A target mean nearest-neighbour distance of 2.0436 Å, with a tolerance of 0.0030 Å, is set for TaNbVN3 (P-6). The required biaxial strain in the (0001) plane is located by calculations with PET-MAD-S 1.6 in UPET. No settings other than -4.5, -3, -1.5 and 0 % can be used for runs.

The initial calculation is performed at 0 % and yields 2.0628 Å. Because stretching a crystal usually moves its atoms apart, and the value so far is too high, the search was moved to -3 %. A value of 2.0280 Å was found. The last two runs, joined by a straight line, point to about -1.7 %. The nearest setting that can be used is -1.5 %, where 2.0448 Å is found. The tolerance is met, and the search is concluded after three runs.